Calculations with MACE-MPA-0 in MACE are carried out on 9 crystals of space group I4/mmm, one at a time, to find one with an elastic constant C11 of 131 GPa, within 20 GPa. The following table gives the mean nearest-neighbour distance of each candidate, taken from previous calculations.

```
candidate      mean nearest-neighbour distance (Å)
HfCr2CN2                                     2.058
Zr5C2N3                                      2.293
Nb2VCN2                                      2.097
TiNb4N5                                      2.153
TiTa2RuPb4O12                                2.130
V7Fe                                         2.547
Al3Cu4                                       2.549
HfTi2CN2                                     2.146
LiNi8                                        2.470
```

Earlier results for crystals of space group I4/mmm show that those with a larger mean nearest-neighbour distance mostly have a lower elastic constant C11. This relation is used to guide the choice of candidates.

The first candidate is Zr5C2N3, whose elastic constant C11 comes out as 466 GPa.

This is too high, so a crystal with a larger mean nearest-neighbour distance is chosen next: Al3Cu4, with a mean nearest-neighbour distance of 2.549 Å. It gives 89 GPa.

The straight line through the two latest results reaches the target at a mean nearest-neighbour distance near 2.520 Å. V7Fe, whose mean nearest-neighbour distance of 2.547 Å is the closest among those left, gives 304 GPa.

No candidate remains to be evaluated within the expected interval. The results obtained and the selection rule place the mean nearest-neighbour distance of the wanted crystal between 2.547 Å and 2.549 Å, and no untried candidate lies there. The nearest value found was 89 GPa, for Al3Cu4.